### Screening crystals that contain strontium for a target volume per atom

The task is to find, among 10 crystals that contain strontium, a crystal whose volume per atom is 16.80 Å³ to within 0.60 Å³. The volume per atom is computed with PBEsol in the unnamed plane-wave code, one crystal after another.

The table lists the mean atomic mass of the candidates, which is known in advance.

| candidate | structure | mean atomic mass (u) |
|---|---|---|
| SrFe3 | P4mm | 64 |
| SrO | Pm | 52 |
| SrO | Amm2 | 52 |
| SrSi | Cmcm | 58 |
| SrTiO3 | I4/mcm | 37 |
| SrSnS3 | cubic perovskite | 61 |
| Sr2BiSb2 | Immm | 126 |
| Sr4P2O | I4/mmm | 61 |
| SrMoO3 | I4/mcm | 46 |
| SrPtAs | P6_3/mmc | 119 |

Earlier results for crystals that contain strontium show that those with a higher mean atomic mass mostly have a larger volume per atom. We use this to decide which candidate to try next. We start with SrSnS3 and obtain 24.63 Å³. The value exceeds the target. Next is SrMoO3, with a lower mean atomic mass, namely 46 u. The calculation gives 12.32 Å³. With the value too low, the next choice is SrSi, which has a higher mean atomic mass of 58 u and gives 26.75 Å³. That is too high, so the next candidate has a lower mean atomic mass: SrO (Pm), with 52 u. It gives 16.45 Å³. The search ends here, since this is the crystal we wanted.